Our aim was to identify, among 11 point defects in crystals that contain platinum, a crystal with a change in volume per atom of −2.133 % to within 0.200 %. Each candidate's change in volume per atom was calculated in turn with PBE+D3(BJ) in VASP. As a starting point, the distance to the site's neighbours of each candidate, obtained in earlier calculations, is given in the table below.

```
candidate,crystal structure,defect,mean distance to neighbours (Å)
PtSnS4,P3m1,6.25% N,2.153
TiPtSnSe6,P3m1,"Cl-doped, cell of 36 atoms",2.765
PtSn3Se2S6,Cm,"Cl-doped, cell of 24 atoms",2.729
PtSnSeS3,Pm,"Ti-doped, cell of 24 atoms",2.489
Hf2PtSnS8,P2/m,6.25% As,2.695
PdPtTe2,R3m,"S-doped, cell of 28 atoms",2.371
PtPBr,P3m1,"S-doped, cell of 27 atoms",2.424
PtTe2,CdI2 type,5.56% Sb,2.700
Pt4Te3Se3S2,P3m1,"Sb-doped, cell of 36 atoms",2.619
PtSnSe3S,Pm,12.5% Al,2.548
Pt4Te3Se5,P3m1,"Bi-doped, cell of 36 atoms",2.737
```

Since earlier work on point defects in crystals that contain platinum found that a larger distance to the site's neighbours usually accompanies a larger change in volume per atom, the candidates were chosen with this in mind.

1. The first candidate was Cl-doped TiPtSnSe6, whose change in volume per atom came out as 0.634 %.
2. This is too high, so we turned next to a crystal with a smaller distance to the site's neighbours, namely Ti-doped PtSnSeS3, whose distance to the site's neighbours is 2.489 Å. It gave −2.242 %.

This is the crystal that was sought, so the search ended here after two runs.